Selecting a crystal by effective hole mass from crystals that contain tellurium

We search 9 crystals that contain tellurium for an effective hole mass of 1.51 mₑ, within 0.03 mₑ, running PBE in VASP on a single candidate at each step. A relaxation with r2SCAN precedes these calculations and supplies the crystal structures. Earlier calculations give the band gap of each candidate, as listed below.

| candidate | band gap (eV) |
|---|---|
| Zn2Pb3Te4Se (C2/m) | 0.37 |
| CaMgTe4 (P2_1/c) | 1.40 |
| Zn4Te3Se (I-42m) | 1.15 |
| MgTe2 (Pa-3) | 1.16 |
| Sc2GeTe2Se2 (I-4m2) | 0.41 |
| GeSnTeSe (R3m) | 0.39 |
| WPb2TeO8 (I-4) | 2.49 |
| CaTe2 (Pa-3) | 1.76 |
| CaMg3Te8 (R-3) | 1.25 |

Among crystals that contain tellurium, a larger band gap mostly goes with a larger effective hole mass, according to earlier results. The search uses this to choose among the candidates.

1. A calculation on GeSnTeSe opens the search and returns 0.21 mₑ.
2. Since the value is too low, the next choice is WPb2TeO8, with a larger band gap of 2.49 eV. The calculation returns 1.51 mₑ.

This crystal matches the target of 1.51 mₑ, so no further candidate is needed.